The question is which of 10 crystals of three elements reaches a band gap of 2.1 eV, with a tolerance of 0.1 eV. Candidates are calculated individually with PBE+D3(BJ) in CP2K. All structures had previously been relaxed with PBE.

The mean atomic mass is already known for every candidate and is listed below.

```
candidate           mean atomic mass (u)
Li7AgO4 (R-3m)                        18
Ba3BiAs (P6_3/mmc)                   139
Cd6SeS5 (P3m1)                        76
CuAuSn (I4/mmm)                      126
Rb5H4Cl (I4/mmm)                      47
GaAlP2 (R3m)                          40
Hg3SeS2 (P3m1)                       124
Al2B3P5 (R3m)                         24
Ga2CO (P3m1)                          42
Na4AgCl5 (Immm)                       38
```

The candidates are crystals of three elements. For such crystals of three elements, earlier results link a higher mean atomic mass with a smaller band gap in most cases. The choice relies on this link.

1. The search starts with Al2B3P5, which gives 0.4 eV.
2. Since the value is below the target, a crystal with a lower mean atomic mass is chosen next. This is Li7AgO4 (18 u), which gives 2.1 eV.

The result matches the target of 2.1 eV within the tolerance, so this crystal is the one sought.